I searched 12 crystals of three elements for a band gap of 2.290 eV within 0.200 eV. The band gap of each candidate was computed individually with PBE0 in VASP. The structures used here had previously been relaxed with PBEsol. For all candidates the mean atomic mass is known beforehand, as shown here.

| candidate | structure | mean atomic mass (u) |
|---|---|---|
| AlInO3 | P6_3/mmc | 38 |
| Al3BN4 | Pm | 18 |
| GaCuTe2 | I-42d | 97 |
| Ca2As2O7 | C2/m | 31 |
| Zr3TiO8 | I-42m | 37 |
| HgCdTe2 | P6_3mc | 142 |
| RbMnSb | P4/nmm | 87 |
| AlPS4 | I-4 | 31 |
| Sc2AlN3 | Cmc2_1 | 26 |
| HfTi3O8 | C222 | 38 |
| Zn6TeS5 | P31m | 57 |
| MgCdTe2 | P3m1 | 98 |

Earlier results for crystals of three elements show that those with a higher mean atomic mass mostly have a smaller band gap, and I used this to guide the choice. I began with HgCdTe2, which gave 1.243 eV. With the result too low, a lower mean atomic mass was called for, and GaCuTe2 (97 u) came next, giving 1.928 eV. I estimated the required mean atomic mass at about 73 u with a straight line through the last two points. RbMnSb, at 87 u, was the closest match left and gave 2.370 eV. This crystal is the one that was sought, and the search ended after three runs.